This section describes a search: at which biaxial strain in the (001) plane does the mean nearest-neighbour distance of WMoO6 (Amm2) come to 1.791 Å, within 0.001 Å? The calculations were done with PBEsol, using VASP. For this question the available settings are -1.6, -0.8, 0, +0.8 and +1.6 %. Intermediate values cannot be run.

Our starting point is +1.6 %, which gives 1.806 Å. The result so far is too high, and stretching a crystal usually moves its atoms apart. On that basis the search continues with 0 %, which returns 1.796 Å. Following a straight line through the last two runs leads to roughly -0.80 %. The closest available setting, -0.8 %, yields 1.791 Å. That is close enough to the target of 1.791 Å, and the search stops after three runs.

The runs discussed above are listed in the table that follows, in the order they were performed.

```
strain (%)	mean nearest-neighbour distance (Å)
1.6	1.806
0	1.796
-0.8	1.791
```